### Tuning the lattice parameter a of La6In2CO (P4/mmm) by share of La replaced by Ba

I want to know at what share of La replaced by Ba the lattice parameter a of La6In2CO (P4/mmm) comes to 5.192 Å, within 0.003 Å, and I determine this from PBE calculations run in the unnamed code. My runs are limited to 0, 3.33, 8.33 and 16.67 %.

At 8.33 % the result is 5.199 Å.

The result lies above the target. To see which way the value moves, I made a second run at 0 %. It comes out at 5.172 Å.

Somewhere between 0 % and 8.33 % the result should pass the target. At 3.33 %, inside that range, I get 5.191 Å.

That is within tolerance, so I stopped there.

An interpolation between the runs puts the exact value of 5.192 Å at about 3.96 %.